At which share of Ge replaced by Cd does the lattice parameter a of Ni2Ge (P6_3/mmc) reach 4.04 Å, within 0.01 Å? To answer this I ran calculations with PBE in VASP 6.6.1. The calculations can only be carried out at 0, 8.33, 16.67 and 25 %, so the answer is limited to these settings.

I began at 16.67 %, which gave 4.08 Å. This value is too high. As one run does not show which way to go, I tried 25 % next, which gave 4.11 Å.

A linear estimate from the last two runs places the target at about 5.6 %. I ran the nearest available setting, 8.33 %, and obtained 4.06 Å. The last two runs, joined by a straight line, suggest about 1.7 %. At 0 %, the nearest setting available, the result was 4.03 Å. As this is within the tolerance, no further runs were needed. The search took four runs in total.

All runs referred to so far appear in the table below, in the sequence in which they were performed.

```
share replaced (%)  a (Å)
16.67                4.08
25                   4.11
8.33                 4.06
0                    4.03
```